**Mean nearest-neighbour distance of Cs2PtCl6 (Fm-3m) as a function of share of Cs replaced by Rb**

Target: a mean nearest-neighbour distance of 2.633 Å ± 0.002 Å for Cs2PtCl6 (Fm-3m). Setting varied: share of Cs replaced by Rb. Method: r2SCAN in VASP. Runs are available only at 0, 25, 50, 75 and 100 %.

The search starts at 75 %, where the value is 2.604 Å. Below target. A second point at 25 % is needed to see the direction and gives 2.621 Å. The step helped but did not suffice. At 0 %, further along, the result is 2.632 Å. This is within the tolerance, and the search ends.